Setting the lattice parameter c of ZrTiSi2 (Pmm2) by pressure

For ZrTiSi2 (Pmm2), we look for the pressure that brings the lattice parameter c to 9.325 Å, to within 0.040 Å, using r2SCAN calculations in VASP. The available settings are limited to 0, 3, 6 and 9 GPa.

First up is 3 GPa, giving 9.157 Å. 0 GPa comes next, because the value is too low and pressure usually shortens the lattice parameters. This run gives 9.328 Å.

That is within tolerance of the target, so the search stops here after two runs. An interpolation between the runs puts the exact value of 9.325 Å at about 0.05 GPa.